## Which of the crystals that contain bismuth has the wanted band gap

The question here is which of 16 crystals that contain bismuth has a band gap of 3.157 eV, within 0.100 eV. The band gap is calculated with rSCAN in VASP, one candidate at a time. The crystal structures were relaxed beforehand with a different method, PBE.

Before the search, we already know the mean atomic mass of each candidate, as listed below.

```
candidate   structure  mean atomic mass (u)
GeBi2Te2S2      I-4m2                 115.7
AlRuBi2O6          R3                  64.2
NaLiBi2F12       R-3m                  42.2
Zr2Co2BiSb      P-4m2                 105.2
HgPbBiAs          R3m                 172.9
DyBi2BrO4      P4/mmm                  90.5
GaInBi2O6       P-6m2                  69.8
SrCaCu2Bi4       P4mm                 136.3
GaBi3O6            R3                  79.3
Ge2Bi2O7        Fd-3m                  61.4
GaInBiAs          R3m                 117.1
Ti6BiSb         P-6m2                  77.2
PtBi2            Pa-3                 204.3
LaGa2BiO6      P4/mmm                  58.3
Ge2Bi2Te5          Cm                 133.5
DyBi2IO4       P4/mmm                  96.4
```

In earlier results for crystals that contain bismuth, the band gap was mostly smaller when the mean atomic mass was higher. The next candidate is chosen with this in mind.

First we calculate Ti6BiSb, which gives 0.000 eV.

The value lies below the target. The next candidate, NaLiBi2F12, has a lower mean atomic mass of 42.2 u and yields 3.092 eV.

This crystal meets the target of 3.157 eV, and the search stops after two runs.